## Setting pressure so that ScInAsCl (R3m) has the wanted lattice parameter a

Search over pressure for ScInAsCl (R3m): the lattice parameter a should come to 3.830 Å within 0.020 Å. Calculations: rev-vdW-DF2, VASP. Only the settings 0, 2, 4 and 8 GPa are open for runs.

Initial setting 0 GPa gives 4.061 Å. So far the result is too high. Because pressure usually shortens the lattice parameters, the search moves to 4 GPa. The result there is 3.841 Å. That lies close enough to the target of 3.830 Å, and the search stops here after two runs.